The task is to find the biaxial strain in the (0001) plane that brings the maximum zone-centre phonon frequency without LO shift of BAs (wurtzite) to 728.5 cm⁻¹, within 2.0 cm⁻¹. Each run is a calculation with PBEsol in VASP 6.6.1. Only the settings -2.4, -1.2, 0, +1.2 and +2.4 % are available for the calculations.

A first calculation at 0 % yields 701.5 cm⁻¹. We are below the target. To find the direction, we make a second run at +1.2 %. It yields 693.6 cm⁻¹. Going that way made things worse. So we go the other way, to −2.4 %, and obtain 729.4 cm⁻¹. The value matches the target within the tolerance. The search is complete after three runs. Interpolation between the calculated points gives about −2.32 % for exactly 728.5 cm⁻¹.